Searching among crystals that contain ruthenium for a given shear modulus

One at a time, 11 crystals that contain ruthenium are calculated with MACE-MPA-0 in MACE until one has a shear modulus of 64.81 GPa, within 3.00 GPa.

The table lists the mean nearest-neighbour distance of each candidate from earlier calculations.

| candidate | structure | mean nearest-neighbour distance (Å) |
|---|---|---|
| CoNi2PtRu4 | P4/mmm | 2.60 |
| Co8PdRu | P2/m | 2.47 |
| Ru2AsP | Pmc2_1 | 2.33 |
| YAlRu3Si | P6_3/mmc | 2.58 |
| Ba2RuPbO6 | P4/mmm | 2.23 |
| Ru4Si3Sn | R3 | 2.45 |
| AlRu | NiAs type | 2.56 |
| Ta3AlRu2 | P4/mmm | 2.76 |
| Ba2NbRuO6 | Fm-3m | 2.21 |
| RhRu3 | P-6m2 | 2.66 |
| Cr2AuRuO4 | C2/m | 2.03 |

For crystals that contain ruthenium, earlier results link a larger mean nearest-neighbour distance to a higher shear modulus in most cases, which guides the choice of candidate.

The first result, for RhRu3, is 191.84 GPa.

This is more than the target, which points toward a smaller mean nearest-neighbour distance. Ba2NbRuO6, with 2.21 Å, gives 65.95 GPa.

The search therefore ends here with the crystal sought.